At what biaxial strain in the (0001) plane does SrCu2As2 (P-3m1) reach an in-plane stress of -2.0 GPa, within 0.3 GPa? I worked it out with r2SCAN calculations in VASP. Keep in mind that I can only compute at -2.4, -1.2, +1.2 and +2.4 %.

I started at +2.4 % and got 1.4 GPa.

At this point the value is too high. Since more stretching needs more tensile stress, I moved to +1.2 %, which gave 1.0 GPa.

That step went the right way but not far enough, so I went further, to -1.2 %. It gives -1.2 GPa.

From a linear estimate on the last two runs, the target should be at about -2.1 %. I went with -2.4 %, the nearest option, and it gives -2.5 GPa.

Between the neighbouring settings -2.4 % and -1.2 %, the result crosses -2.0 GPa, yet both miss the tolerance. The best I have is -2.4 %, at -2.5 GPa. If you draw a straight line between the two, it reaches -2.0 GPa at about -1.9 %.